**Tuning the in-plane stress of ZnCd2Hg3Te3S3 (Cm) by varying the biaxial strain in the (001) plane**

In this example, the biaxial strain in the (001) plane is sought at which the in-plane stress of ZnCd2Hg3Te3S3 (Cm) reaches −0.35 GPa, within 0.08 GPa. The question is answered by calculations with PET-OMat-S in UPET. The choice of settings is limited, since a run can be set up only at -1, -0.5, +0.5 and +1 %.

The search is started at +1 %, where 0.75 GPa is obtained. A value that is too high has been obtained. As more stretching needs more tensile stress, the next run is made at −0.5 %. This run yields −0.39 GPa.

The difference from the target, −0.35 GPa, is now within the tolerance, so the search can be ended. By interpolation between the runs, a value of exactly −0.35 GPa is expected at about −0.447 %.